# Target mean nearest-neighbour distance for AlBN2 (P-6m2): search over pressure

Goal: a mean nearest-neighbour distance of 1.652 Å for AlBN2 (P-6m2), within 0.001 Å, by varying the pressure. All runs use PET-MAD-S 1.6+D3(BJ) in UPET. Only the settings 0, 2, 4 and 8 GPa are available for runs.

Run 1 at 4 GPa: 1.645 Å.

With the value too low, the search moves toward 0 GPa because pressure usually brings the atoms closer together. That run gives 1.652 Å.

This is within the tolerance, so the search ends.